## Tuning the mean nearest-neighbour distance of GaInP2 (Pmn2_1) by varying the biaxial strain in the (001) plane

A value of the biaxial strain in the (001) plane is looked for at which the mean nearest-neighbour distance of GaInP2 (Pmn2_1) lies within 0.001 Å of 2.387 Å. The calculations are done in the unnamed plane-wave code with r2SCAN. Calculations can be run only at the following settings: -2.25, -1.5, -0.75 and 0 %.

At 0 %, the first run gives 2.403 Å. So far the result is too high. It is known that stretching a crystal usually moves its atoms apart. Accordingly, -1.5 % is tried next, and 2.393 Å is obtained. The next setting is found with a straight line through the last two runs, which meets the target at about -2.40 %. At -2.25 %, the nearest setting available, a value of 2.387 Å is obtained. This is within the tolerance, so the search is complete.